Target formation energy: a search among crystals that contain carbon

Which of the 8 crystals that contain carbon has a formation energy of -0.647 eV/atom, to within 0.050 eV/atom? The formation energy is calculated for one candidate at a time with HSE06 in the unnamed plane-wave code.

Earlier calculations give the following values of mean nearest-neighbour distance for the candidates.

| candidate | mean nearest-neighbour distance (Å) |
|---|---|
| ZrTiC2 (P-3m1) | 2.246 |
| Nb4CN2 (I-4m2) | 2.155 |
| Ta2VC3 (P-3m1) | 2.158 |
| Ta3VC4 (Pm-3m) | 2.193 |
| NiC (Cmcm) | 1.668 |
| Li2SeC2SN2 (P1) | 1.494 |
| CdHgC2N4 (P-3m1) | 1.520 |
| HfTi3CN3 (Pm-3m) | 2.162 |

Earlier results for crystals that contain carbon show that those with a larger mean nearest-neighbour distance mostly have a lower formation energy, and this guides the choice of the next candidate.

1. For the first candidate, Li2SeC2SN2, the result is -0.339 eV/atom.
2. Too high. The next choice is NiC, whose mean nearest-neighbour distance of 1.668 Å is larger, and it yields 0.613 eV/atom.
3. Unexpectedly, NiC moves the result away from the target, indicating that more than the mean nearest-neighbour distance is at work. Further candidates are therefore calculated. Since the value is too high, Ta3VC4 is tried next because of its larger mean nearest-neighbour distance of 2.193 Å. Its result is -0.657 eV/atom.

This is the crystal the search was looking for, so it ends here.